For SiGeO4 (Cmmm), we search for the biaxial strain in the (001) plane that gives a density of 4.940 g/cm³ within 0.010 g/cm³, using rigid-ion Morse in LAMMPS 22 Jul 2025. Runs exist only at the following settings: 0, +1, +2 and +3 %.

We start at 0 % and obtain 5.140 g/cm³. So far the result is too high. Because stretching a crystal usually lowers its density, the next run uses +1 % and obtains 5.075 g/cm³. From a linear estimate through the last two points, the target lies near +3.1 %. We take +3 %, the nearest setting, and get 4.940 g/cm³. With this result inside the tolerance, the search is complete.

The table below lists every run described above, in the order we made them.

<table>
<tr><th>strain (%)</th><th>density (g/cm³)</th></tr>
<tr><td>0</td><td>5.140</td></tr>
<tr><td>1</td><td>5.075</td></tr>
<tr><td>3</td><td>4.940</td></tr>
</table>